I want to find the share of As replaced by S at which ScAlAs2 (R-3m) has a lattice parameter c of 19.08 Å, within 0.01 Å. For this I use PBE in Quantum ESPRESSO. The runs I have available cover 0, 7.14, 12.5 and 25 % and nothing in between.

At 12.5 % I obtain 18.92 Å.

Too low, then. I do not yet know which way to move, so I try 25 %, which gives 19.08 Å. The result lies within the tolerance of the target, so I am done after two runs.